Among 13 crystals of three elements, we seek one with a maximum zone-centre phonon frequency without LO shift of 462.97 cm⁻¹ within 30.00 cm⁻¹. The calculations use PET-OMat-S as implemented in UPET, one candidate at a time.

For guidance, the known mean atomic mass of each candidate appears below.

```
candidate	structure	mean atomic mass (u)
Mo3SiC4	P-43m	45.50
Si3Ge3Sn2	Pm	67.45
VZn2Ge2	Imm2	65.39
VNCl	Cmmm	33.47
NbAlO4	P-42_1m	30.65
TiBiO3	R3m	60.97
MgMnTe2	R3m	83.61
Cd2PbTe3	P3m1	135.80
HfGeO4	Pmmn	52.52
TiSi4C5	I-4m2	22.03
Co3Pt2Si10	I4/mmm	56.52
CoNi2Pd	P4/mmm	70.68
MnInPt	P6_3/mmc	121.61
```

The choice of candidates follows a trend in earlier results for crystals of three elements. There, a higher mean atomic mass mostly comes with a lower maximum zone-centre phonon frequency without LO shift.

Our first candidate, CoNi2Pd, yields 268.45 cm⁻¹.

The result undershoots. A lower mean atomic mass should help, so we take Mo3SiC4 (45.50 u). It returns 689.63 cm⁻¹.

By a linear estimate, the target corresponds to a mean atomic mass of about 59.05 u. TiBiO3, at 60.97 u, is the nearest remaining choice. It yields 472.81 cm⁻¹.

With this result inside the tolerance, the search identifies this crystal and stops.